We have 12 crystals that contain arsenic, and we want the one whose band gap comes to 3.58 eV, give or take 0.04 eV. Each candidate gets its own PW91 calculation in SIESTA 5.4.2. One thing to keep in mind is that the structures were relaxed with PBE before these calculations were done.

For every candidate we already know the mean atomic mass, listed below.

```
candidate          mean atomic mass (u)
CdSnBiAs (R3m)                      129
AlGa2As3 (Imm2)                      65
GaIn3As4 (Cm)                        89
TiTl2As2S6 (P-3)                     73
AlAsO4 (P3_121)                      28
Ga5As2P3 (R3m)                       59
CaZn2As2 (P-3m1)                     64
CsCrAs2Te7 (C2)                     112
La2AlCo2As (P4mm)                    83
Al6Sb3As2P (Cm)                      59
AlInAsP (Pm)                         62
AlGaAsN (P3m1)                       46
```

Among crystals that contain arsenic, earlier results show that a higher mean atomic mass mostly comes with a smaller band gap. This guides which candidate we try next.

Our first choice is AlInAsP, and we get 0.97 eV. This is below the target. The next crystal is AlAsO4, whose mean atomic mass of 28 u is lower. It gives 3.61 eV. This is the one, so we stop the search here.